Which of 12 crystals that contain silicon has a minimum optical phonon frequency of 131.79 cm⁻¹ within 6.00 cm⁻¹ is determined by PET-OMat-S+D3(BJ) calculations in UPET 0.3.1, one candidate at a time. Earlier calculations provide the volumes per atom below for the candidates.

```
candidate   structure  volume per atom (Å³)
SiO2           P3_121                 12.65
HfSiO4           Cmmm                 10.20
Zr2Pt2SiGe        R3m                 18.97
HfSiC2           P3m1                 12.97
Si3Sn3N8           C2                 12.18
SiGe5P6            Cm                 19.32
SiC          wurtzite                 10.28
MgSiN2            R3m                 10.78
TiSi5N8           I-4                 10.08
Hf3Si3N8         Imm2                 11.29
CuSi2P3          Imm2                 17.49
Hf3Si3As8          C2                 21.68
```

For crystals that contain silicon, earlier results show that a larger volume per atom mostly goes with a lower minimum optical phonon frequency, and the choice of candidates follows this.

Zr2Pt2SiGe comes first and gives 76.19 cm⁻¹.

Too low, so we move to a smaller volume per atom: CuSi2P3, with 17.49 Å³, gives 92.94 cm⁻¹.

A straight line through the last two points meets the target at a volume per atom of about 14.06 Å³, so HfSiC2 (12.97 Å³) is next. It gives 34.35 cm⁻¹.

The rule of thumb fails for HfSiC2, whose result moved away from the target. So the volume per atom alone does not determine the outcome. The search continues. To raise the result, HfSiO4 is chosen for its smaller volume per atom of 10.20 Å³. It gives 135.27 cm⁻¹.

This lies within tolerance, so this crystal is the one sought.